For WMo6C7 (P-6m2), the pressure is varied until the lattice parameter c is 19.68 Å within 0.01 Å. All runs use PBEsol in VASP 6.6.1. Calculations can be run at 0, 2, 4 and 6 GPa only.

Starting at 4 GPa gives 19.63 Å.

The value so far is too low. Since pressure usually shortens the lattice parameters, the next run uses 0 GPa, which gives 19.68 Å. This is within the tolerance. The search is complete after two runs.